Problem: find one of 9 crystals that contain calcium with an effective hole mass of 0.175 mₑ, allowing 0.010 mₑ. Calculations use PBEsol+D3(BJ) in SIESTA, one candidate at a time. From earlier calculations, the candidates have the following band gap:

```
candidate  structure  band gap (eV)
Ca4Bi2O       I4/mmm          0.686
Ca2MgO3        P-3m1          3.925
CaMg2As2       P-3m1          1.134
CaMg2Bi2       P-3m1          0.619
Ca8Bi4SO        Cmmm          0.779
Ca4Bi2S       I4/mmm          0.618
Ca4Te3Se       Pm-3m          1.535
CaS        rock salt          2.078
CaMgS2        P4/mmm          2.159
```

Among crystals that contain calcium, a larger band gap mostly goes with a larger effective hole mass, according to earlier results. The search uses this rule. We begin with CaMg2As2 and obtain 0.227 mₑ. The result exceeds the target. We therefore choose Ca8Bi4SO, whose band gap is smaller (0.779 eV), and obtain 0.186 mₑ. The line through the two most recent results reaches the target near a band gap of 0.684 eV. We take Ca4Bi2O (0.686 eV) and obtain 0.167 mₑ. The search therefore ends with this crystal.